**Which biaxial strain in the (001) plane gives Si3Ge3N8 (Pm) the mean nearest-neighbour distance I wanted**

The question is at which biaxial strain in the (001) plane the mean nearest-neighbour distance of Si3Ge3N8 (Pm) reaches 1.769 Å, within 0.001 Å. I answered it with PBE calculations in GPAW 26.7.0. For this I'm restricted to runs at -3, -2, -1 and 0 %.

At -1 % the first calculation gives 1.773 Å.

The result so far is too high, and stretching a crystal usually moves its atoms apart. That points to -2 %, and the run there gave 1.767 Å.

So the search ends without a match. The neighbours -2 % and -1 % straddle 1.769 Å, and neither is close enough. I would report -2 %, which gave 1.767 Å, and note that a linear estimate places the target near -1.7 %.